# Which of the crystals that contain gallium reaches the wanted elastic constant C44

Which of 9 crystals that contain gallium has an elastic constant C44 of 166 GPa, within 3 GPa? The elastic constant C44 is calculated with PET-MAD-S 1.6 in UPET 0.3.1, one candidate at a time.

Known values of the formation energy, from earlier calculations, are listed for each candidate below.

\begin{tabular}{lr}
\hline
candidate & formation energy (eV/atom) \\
\hline
Al3Ga2InSb6 (P31m) & -0.2346 \\
Ga2InB3N6 (P3m1) & -0.3487 \\
GaInB2Sb2P2 (P3m1) & -0.0275 \\
Ga2CuGeN4 (P-6m2) & -0.0249 \\
Be2GaCuS4 (I-42m) & -0.9816 \\
LiGa2 (fluorite) & 0.0175 \\
AlGa4N5 (I-4) & -0.8673 \\
AlGa2Sb2P (P3m1) & -0.2588 \\
GaPt3 (Cu3Au type) & -0.4655 \\
\hline
\end{tabular}

Earlier results for crystals that contain gallium show that those with a higher formation energy mostly have a lower elastic constant C44. This guides the choice of the next candidate.

For a start, Ga2CuGeN4 is taken. Its elastic constant C44 is 70 GPa. The result is below the target. A crystal with a lower formation energy is next, AlGa4N5 at −0.8673 eV/atom, and it gives 167 GPa. This is the crystal the search was aiming for.